The target is a mean nearest-neighbour distance of 2.21 Å with a tolerance of 0.03 Å, among 11 crystals that contain cadmium. Calculations use optB88-vdW in VASP, one candidate at a time. Known values of mean atomic mass for all candidates:

| candidate | mean atomic mass (u) |
|---|---|
| RbCdSb (P4/nmm) | 106.55 |
| CdPbCl4 (P4/mmm) | 76.90 |
| CdPbH4 (P4/mmm) | 53.94 |
| MgCdTe2 (R3m) | 97.98 |
| KCdF3 (cubic perovskite) | 41.70 |
| CdI2 (R-3m) | 122.07 |
| CdTe (rock salt) | 120.00 |
| Cd4TeSe3 (P-43m) | 101.77 |
| In2CdO4 (spinel) | 58.01 |
| CdCu (CsCl type) | 87.98 |
| CdS (WC type) | 72.23 |

Earlier calculations on crystals that contain cadmium show mean atomic masses and mean nearest-neighbour distances rising mostly together: a higher mean atomic mass tends to come with a larger mean nearest-neighbour distance. The search relies on this.

The first candidate is Cd4TeSe3, with a mean nearest-neighbour distance of 2.71 Å. The result lies above the target. A crystal with a lower mean atomic mass comes next, In2CdO4 (58.01 u), and gives 2.21 Å. This crystal is the match, and the search concludes.